This memo reports a search among 14 crystals that contain oxygen for one with an elastic constant C11 of 65 GPa, to within 10 GPa. Candidates are calculated one after another with MACE-MPA-0 using MACE. Earlier calculations give the formation energy for every candidate, as listed below.

| candidate | formation energy (eV/atom) |
|---|---|
| La2Ti2SeO5 (P4/mmm) | −2.892 |
| LuTaO4 (I-4m2) | −3.444 |
| Ba2TaGaO6 (P4/mmm) | −2.823 |
| HgGeO3 (R-3c) | −1.071 |
| RbScHf2O6 (P4/mmm) | −3.169 |
| SrNbAsO6 (P312) | −2.388 |
| MgCdSn2O6 (R3) | −1.912 |
| Zr4Zn3SnO12 (Im-3) | −2.579 |
| InCuO (P4_322) | −0.559 |
| MgCd3O4 (P3m1) | −1.514 |
| GaPO4 (I-4) | −2.314 |
| SrSnO2 (R3m) | −2.009 |
| Mg2AlIn3O8 (R-3m) | −2.252 |
| Li2NbSbO6 (R-3) | −2.221 |

Among crystals that contain oxygen, a higher formation energy has mostly gone with a lower elastic constant C11 in earlier results, and the search uses this as a guide.

First up is RbScHf2O6, at 282 GPa.

Next, MgCd3O4, picked for its higher formation energy of −1.514 eV/atom because the last value was too high. It returns 115 GPa.

A straight line through the last two results puts the target at a formation energy of about −1.018 eV/atom. Of the remaining candidates, HgGeO3 comes nearest (−1.071 eV/atom), and it gives 302 GPa.

Against expectation, HgGeO3 lands further from the target. Formation energy alone does not decide the outcome, and the search goes on. With the result too high, the search moves to InCuO, whose formation energy is −0.559 eV/atom, a higher value. It yields 59 GPa.

The crystal meets the requirement, so no further candidates are checked. Total: four runs.